# Selecting from crystals that contain germanium by mean nearest-neighbour distance

Using PBEsol in Quantum ESPRESSO, we calculate the mean nearest-neighbour distance of one candidate after another from 14 crystals that contain germanium until one comes within 0.03 Å of 1.59 Å. The mean atomic mass of each candidate is known already. The values are these:

<table>
<tr><th>candidate</th><th>structure</th><th>mean atomic mass (u)</th></tr>
<tr><td>TiGeC2</td><td>P6_3mc</td><td>36.13</td></tr>
<tr><td>NbMo3Si3Ge</td><td>Pm</td><td>67.21</td></tr>
<tr><td>CaGeN2</td><td>I-42d</td><td>35.18</td></tr>
<tr><td>TaNbW2Si6Ge2</td><td>Pm</td><td>79.61</td></tr>
<tr><td>GeO2</td><td>rutile</td><td>34.88</td></tr>
<tr><td>GeSnO4</td><td>I4_1/a</td><td>42.56</td></tr>
<tr><td>Ni2PdRuGe4</td><td>Pm</td><td>76.92</td></tr>
<tr><td>Mg2TiGeSe6</td><td>R3</td><td>64.29</td></tr>
<tr><td>ZrHfGe2O8</td><td>I-4m2</td><td>45.25</td></tr>
<tr><td>Ge2SiN4</td><td>Cc</td><td>32.77</td></tr>
<tr><td>LiGeBO4</td><td>I-4</td><td>22.05</td></tr>
<tr><td>Ru2SiGe</td><td>Pmn2_1</td><td>75.71</td></tr>
<tr><td>MoGe</td><td>P2_13</td><td>84.29</td></tr>
<tr><td>HfSi2GeO8</td><td>C222</td><td>36.27</td></tr>
</table>

Earlier results for crystals that contain germanium show that those with a higher mean atomic mass mostly have a larger mean nearest-neighbour distance. This guides the choice of the next candidate. The search begins with TiGeC2, for which the calculation gives 1.99 Å. The result is above the target. We therefore move to a lower mean atomic mass and take LiGeBO4 (22.05 u), which gives 1.59 Å. That matches the target, 1.59 Å, and the search ends here.